The question was which of these 13 crystals of space group P4/mmm has a maximum zone-centre phonon frequency without LO shift of 150.28 cm⁻¹, give or take 20.00 cm⁻¹. I ran the candidates one by one with PBE in VASP. From earlier calculations, the candidates have the following volumes per atom.

\begin{tabular}{lr}
\hline
candidate & volume per atom (Å³) \\
\hline
NiAu2Pd & 15.5 \\
NiCu2Ru & 12.4 \\
CaCdF4 & 13.9 \\
CoRu2Mo & 13.4 \\
BaCdF4 & 16.8 \\
TiCrC2 & 9.4 \\
CsHf2InO6 & 14.3 \\
SrCdF4 & 15.3 \\
MgPb & 26.4 \\
KPd2As2 & 21.1 \\
AlCo2Mo & 12.2 \\
Y2ZnRh & 21.5 \\
FeNi2Mo & 12.3 \\
\hline
\end{tabular}

Earlier results for crystals of space group P4/mmm show that those with a larger volume per atom mostly have a lower maximum zone-centre phonon frequency without LO shift. I used that to pick the next candidate.

1. The first run was for NiCu2Ru. It gave a maximum zone-centre phonon frequency without LO shift of 245.10 cm⁻¹.
2. Too high. Next was CaCdF4, with a larger volume per atom of 13.9 Å³. The result was 380.56 cm⁻¹.
3. That didn't follow the rule. The result for CaCdF4 moved away from the target, so more than volume per atom matters here. I kept going. To bring the value down toward the target, we move to a larger volume per atom with KPd2As2, whose volume per atom is 21.1 Å³. Its result is 203.64 cm⁻¹.
4. A straight line through the two latest results hits the target at a volume per atom of about 23.3 Å³. The best match left is Y2ZnRh, at 21.5 Å³, and it gave 178.46 cm⁻¹.
5. That is too high, so I picked a crystal with a larger volume per atom: MgPb, at 26.4 Å³. It gave 144.11 cm⁻¹.

That matches 150.28 cm⁻¹ within the tolerance. This is the one. It took five runs.